Among 16 crystals that contain titanium we look for a crystal whose bulk modulus is 319 GPa to within 7 GPa. Each candidate is calculated separately with PBEsol, using the unnamed plane-wave code. The volume per atom of each candidate is known from earlier calculations and is listed below.

| candidate | structure | volume per atom (Å³) |
|---|---|---|
| TiNbAl2 | P4/mmm | 16.11 |
| TiNbN2 | P4/mmm | 9.95 |
| Ti2SiN | R3m | 12.02 |
| ZrTiSi2 | Pmn2_1 | 15.91 |
| HfTiWC3 | P3m1 | 10.72 |
| Ti3N | P6_322 | 13.46 |
| TiTaW2 | Cmm2 | 16.21 |
| Ba3Ti2SnO9 | Cmm2 | 13.14 |
| TiGa2Ag | I-4m2 | 15.90 |
| Ti2Sb2O7 | Fd-3m | 11.90 |
| TiW4 | R-3m | 15.56 |
| TiNb2C3 | P-3m1 | 10.66 |
| TiTaN2 | P-3m1 | 10.13 |
| ZrHf2TiN4 | I-4m2 | 11.07 |
| ZrTi4N5 | I4/m | 9.85 |
| TiSiC2 | P3m1 | 11.57 |

For crystals that contain titanium, earlier results suggest that a larger volume per atom usually comes with a lower bulk modulus, so the choice follows that trend. The search begins with ZrTiSi2, and the result is 153 GPa. A candidate with a smaller volume per atom should bring the value up. The next one is TiTaN2, whose volume per atom is 10.13 Å³, and it gives 313 GPa. Its result lies within the tolerance, so this is the crystal that was looked for.